Which of the crystals of space group P-4m2 has the elastic constant C13 we want?

Here we have 14 crystals of space group P-4m2, and we look for one with an elastic constant C13 of 35.8 GPa, within 4.0 GPa. The elastic constant C13 is calculated for one candidate at a time with PET-OMAD-S in UPET. Each candidate's mean nearest-neighbour distance is known from earlier calculations, as shown in this table:

| candidate | mean nearest-neighbour distance (Å) |
|---|---|
| In6SbAs2P3 | 2.596 |
| Ga3InTl2P6 | 2.428 |
| Pt2NCl | 2.123 |
| GaAlP2 | 2.361 |
| GaAlN2 | 1.909 |
| Si3C | 2.052 |
| ZnCd3S4 | 2.454 |
| CsGaCuAs2 | 2.689 |
| SiSn3 | 2.672 |
| Al4Cu11Ag | 2.563 |
| In6BiSb5 | 2.829 |
| Al2SbP | 2.469 |
| SnPb2C | 2.532 |
| TiNbAl4CuRu | 2.689 |

Earlier results for crystals of space group P-4m2 show that those with a larger mean nearest-neighbour distance mostly have a lower elastic constant C13. We use this to guide our choice.

1. For Si3C, the first one we try, the elastic constant C13 is 99.0 GPa.
2. That is too high, so next we try a crystal with a larger mean nearest-neighbour distance: Al2SbP, whose mean nearest-neighbour distance is 2.469 Å. It gives 48.9 GPa.
3. If we draw a straight line through the last two results, the target falls at a mean nearest-neighbour distance of about 2.578 Å. The closest remaining candidate is Al4Cu11Ag (2.563 Å), which gives 117.5 GPa.
4. This time the rule of thumb did not work: the result for Al4Cu11Ag moved away from the target. Other things besides the mean nearest-neighbour distance matter, and the search goes on. Since the result is too high, the next candidate should have a larger mean nearest-neighbour distance. We take In6BiSb5 (2.829 Å) and get 34.8 GPa.

That is the crystal we wanted. The search ends here.